**Tuning the density of VGaGe2 (R3m) by pressure**

The goal is a density of 6.85 g/cm³ for VGaGe2 (R3m), within 0.01 g/cm³. The setting varied is the pressure. Calculations use PBE+D3(BJ) in VASP. Runs are possible only at the following settings: 0, 1, 2 and 3 GPa.

A first calculation is made at 2 GPa. It returns 6.93 g/cm³. The current value is too high. It is known that pressure raises the density. The search therefore moves to 1 GPa, which gives 6.85 g/cm³. The result is close enough to the target. The search finishes after two runs.